Search over pressure for NaMoS3 (cubic perovskite). Target mean nearest-neighbour distance: 2.5092 Å within 0.0020 Å. Each run is an LDA calculation in VASP. The choice is limited to 0, 1.5, 3 and 6 GPa. Runs at other settings are not possible.

The first run is at 0 GPa. It gives 2.5225 Å.

Current value: too high. Since pressure usually brings the atoms closer together, the search moves toward 3 GPa. The run at 3 GPa gives 2.4984 Å.

By a straight line through the last two results, the target lies near 1.7 GPa. 1.5 GPa is the closest setting available. It yields 2.5099 Å.

The value is within the tolerance. The target was 2.5092 Å. Runs made: three runs.